The task is to find the pressure at which CaTi2GeO6 (Fm-3m) has a band gap of 2.031 eV, to within 0.004 eV. The calculations use optB88-vdW in SIESTA. Before these calculations, the structures were relaxed with a different method, PBEsol. Only the following settings are available for runs: 0, 3, 6 and 9 GPa.

A first calculation at 0 GPa yields 2.001 eV. An initial calculation at the limit of the range gave a value below the target. Only settings in one direction are therefore left, and 6 GPa follows with 2.057 eV.

A straight line through the last two runs reaches the target at about 3.2 GPa. The nearest available setting is 3 GPa, which gives 2.030 eV. We have reached the target of 2.031 eV within the tolerance, which ends the search.